The question here is at which share of B replaced by In the density of BN (zinc blende) reaches 4.530 g/cm³, within 0.400 g/cm³. We answer it with PBEsol calculations in VASP 6.6.1. Only a fixed set of settings is available for runs, namely 0, 25, 50, 75 and 100 %.

Starting at 0 %, we get 3.511 g/cm³. The first run already used the setting at one end of the range, and the result came out too low. That leaves only the settings on one side, so the next run uses 50 %, which gives 6.435 g/cm³.

A linear estimate based on the last two runs lands at about 17 %. The run at the nearest setting, 25 %, gives 5.284 g/cm³. This search finishes without a setting inside the tolerance. The closest result is 5.284 g/cm³, from 25 %. The target of 4.530 g/cm³ falls between the results of the neighbouring settings 0 % and 25 %, and a straight-line estimate places it near 14 %.